Target: a density of 6.63 g/cm³ for CdHgSeS (P3m1), with a tolerance of 0.01 g/cm³. The setting to vary is the biaxial strain in the (0001) plane, and the calculations use PBEsol+D3(BJ) in SIESTA. We can only run the calculations at -2.4, -1.6, -0.8 and 0 %.

At -1.6 %, the first result is 6.73 g/cm³. The current value is too high. From physics, stretching a crystal usually lowers its density. That points us to -0.8 %, and the run gives 6.68 g/cm³. The linear estimate from the last two runs puts the target near 0.00 %. We run at 0 %, the closest setting available, and get 6.63 g/cm³. That result is close enough to the target of 6.63 g/cm³, and we stop after three runs.